### Determination of the biaxial strain in the (0001) plane required for a target minimum direct gap in Al2GaP3 (P3m1)

The biaxial strain in the (0001) plane at which the minimum direct gap of Al2GaP3 (P3m1) reaches 3.280 eV, within 0.010 eV, was determined from G0W0@PBE calculations performed with ABINIT 10.8.3. Prior to these calculations, all structures were relaxed at the LDA level. Runs can be performed only at the settings -2.4, -1.6, -0.8 and 0 %, and no intermediate values are accessible.

The search was started at 0 %, where 3.057 eV was found.

The first run was performed at an end of the range of settings and fell short of the target. The remaining candidates therefore lay on one side only, and the calculation was repeated with -0.8 %, giving 3.173 eV.

From a straight line through the two most recent points, the target is expected at about -1.54 %. The run at -1.6 %, the nearest available setting, yielded 3.276 eV.

The deviation from the target of 3.280 eV is smaller than the tolerance, and the search was stopped at this point.